Which of 14 crystals that contain magnesium has a formation energy of -0.742 eV/atom, within 0.080 eV/atom? The formation energy is calculated for one candidate at a time with MACE-MPA-0 in MACE.

The following values of mean nearest-neighbour distance come from earlier calculations on the candidates.

```
candidate   structure  mean nearest-neighbour distance (Å)
MgSiAs2          P3m1                               2.4121
MgZn3Se4         Pmm2                               2.5048
MgSiN2         Pna2_1                               1.8370
MgHg4S5         I-4m2                               2.5615
Mg2Cd3O5           Cm                               2.0606
Mg4Sb2O        I4/mmm                               2.3927
MgAu3        P6_3/mmc                               2.8997
Mg2Ge2As3P         C2                               2.4465
BaMgGa         P4/nmm                               3.1318
MgHgTe2        P6_3mc                               2.8376
Mg7Hf           Fm-3m                               3.1759
MgZnO2           Ima2                               1.9903
Mg2GeH2O5        Imm2                               1.5299
MgCdSiGeO6         R3                               1.8940
```

For crystals that contain magnesium, earlier results suggest that the formation energy is mostly higher where the mean nearest-neighbour distance is larger. The choice of candidates follows this trend.

The calculation for MgSiAs2, the first candidate, gives -0.160 eV/atom. That is too high, so a crystal with a smaller mean nearest-neighbour distance comes next: Mg2Cd3O5, whose mean nearest-neighbour distance is 2.0606 Å. It gives -1.773 eV/atom. A linear estimate places the target at a mean nearest-neighbour distance of about 2.2853 Å. The nearest candidate still available is Mg4Sb2O, with 2.3927 Å, and its result is -1.014 eV/atom. The search ended without a match. Judging by the results so far and the rule that guided the search, the wanted crystal should have a mean nearest-neighbour distance between 2.3927 Å and 2.4121 Å, but none of the untried candidates falls in that range. The closest result was that of Mg4Sb2O, at -1.014 eV/atom.